We are looking for a crystal among 12 crystals that contain nitrogen whose entropy at 298 K is 34.50 J/(K·mol of atoms) to within 0.60 J/(K·mol of atoms). The entropy at 298 K is calculated for one candidate after another, using PET-OMAD-S in UPET.

Before starting, it helps to look at the volume per atom of the candidates, which earlier calculations have already provided.

| candidate | volume per atom (Å³) |
|---|---|
| Sr3CaBr2N2 (Pm) | 22.79 |
| Al3As2N (Cmc2_1) | 17.58 |
| Al2GaPN2 (Cm) | 13.38 |
| ScZrN2 (P4/mmm) | 11.42 |
| Sc2GaN3 (P-3m1) | 10.56 |
| Zr2TiN3 (I4/mmm) | 11.06 |
| Ga3P2N (P3m1) | 17.03 |
| GaAlN2 (R-3m) | 8.85 |
| Al6AsN5 (P31m) | 11.97 |
| GaInN2 (Cm) | 13.34 |
| ZrIn3N4 (Pm-3m) | 12.60 |
| In3P2N (I-4m2) | 21.69 |

For crystals that contain nitrogen, earlier results show that the volume per atom and the entropy at 298 K mostly rise together, so that a larger volume per atom goes with a higher entropy at 298 K. We used this trend to pick the next candidate.

First we calculate Zr2TiN3, which gives 18.65 J/(K·mol of atoms). We need to bring the value up, so the next crystal should have a larger volume per atom. We pick Sr3CaBr2N2 (22.79 Å³) and get 34.18 J/(K·mol of atoms). This crystal fulfils the target of 34.50 J/(K·mol of atoms). It is the one we were looking for, found after two runs.